## Control of the biaxial strain in the (0001) plane to set the density of K2NaCl3 (P-3m1)

Objective: the biaxial strain in the (0001) plane at which K2NaCl3 (P-3m1) has a density of 2.04 g/cm³, to within 0.01 g/cm³. Method: SevenNet-l3i5 as implemented in SevenNet. Calculations are available only at the following settings: -2.4, -1.2, 0, +1.2 and +2.4 %.

The first setting, 0 %, yields 1.98 g/cm³. The current value is too low. Since stretching a crystal usually lowers its density, the next run uses -1.2 % and gives 2.00 g/cm³. A linear fit to the two most recent results places the target near -3.6 %. At -2.4 %, the nearest setting available, the result is 2.04 g/cm³. With this result inside the tolerance, the search concludes after three runs.